Finding the pressure at which Ta2NbC3 (P-3m1) reaches a target volume per atom

The aim is to find the pressure at which Ta2NbC3 (P-3m1) has a volume per atom of 11.042 Å³, within 0.010 Å³. Each run is a PET-MAD-S 1.6 calculation in UPET. The choice of setting is restricted to 0, 1.5, 3 and 6 GPa.

Run 1, at 0 GPa: 11.178 Å³. The result so far is too high, and pressure lowers the volume per atom. This points to 3 GPa. Result: 11.041 Å³. That meets the target of 11.042 Å³. Search complete.